### Selecting one of the crystals that contain gallium by its longitudinal speed of sound

The search covered 15 crystals that contain gallium, and the aim was a longitudinal speed of sound of 5.120 km/s, within 0.200 km/s. The longitudinal speed of sound was obtained for each candidate in turn with PET-MAD-S 1.6 in UPET.

Previous calculations supplied the volume per atom of all candidates, which are set out in the following table.

```
candidate            volume per atom (Å³)
Al4GaN5 (I-4)                      10.629
AlGaW2B2 (C2/m)                    11.493
Ga5As4P (Imm2)                     22.279
GaIn2N3 (Imm2)                     14.073
GaB2P3 (P3m1)                      14.252
Ga2In2SbAsP2 (Cm)                  25.614
AlGaIn2SbAs3 (Pmm2)                26.989
GaPt3 (Cu3Au type)                 14.935
AlGaSbP (P3m1)                     24.770
Ga3In2BSb6 (P3m1)                  29.010
HfZn3AlGa2 (P1)                    17.815
GaInBi2 (P3m1)                     35.268
Ga3BiN4 (Pm)                       13.281
Ga5InSb4As2 (P3m1)                 27.813
Ga6AsN5 (P31m)                     12.868
```

For crystals that contain gallium, earlier work had found that the longitudinal speed of sound tended to be lower when the volume per atom was larger. This served as a guide in choosing candidates. The search began with Al4GaN5, which gave 9.706 km/s. The value lay above the target. The next candidate therefore had a larger volume per atom: Ga3In2BSb6, with 29.010 Å³, which gave 3.868 km/s. A linear estimate from the last two results placed the target near a volume per atom of 25.068 Å³. The closest remaining candidate was AlGaSbP, with 24.770 Å³, which gave 5.004 km/s. With this, the crystal in question had been found, and the search concluded.